Question: at which biaxial strain in its plane does the density of states near the Fermi level of VClO (single layer) reach 0.973 states/eV per atom, within 0.010 states/eV per atom? Calculations with PBEsol in GPAW 26.7.0 answer it. The calculations can be done at -2.4, -1.2, 0, +1.2 and +2.4 % and at no other setting.

First run: 0 %, giving 0.796 states/eV per atom.

The result is below the target. To find the direction, a second run is made at −2.4 %. Result: 0.977 states/eV per atom.

The target was 0.973 states/eV per atom. This result is within the tolerance, so the search ends.

Interpolation between the runs puts exactly 0.973 states/eV per atom at about −2.35 %.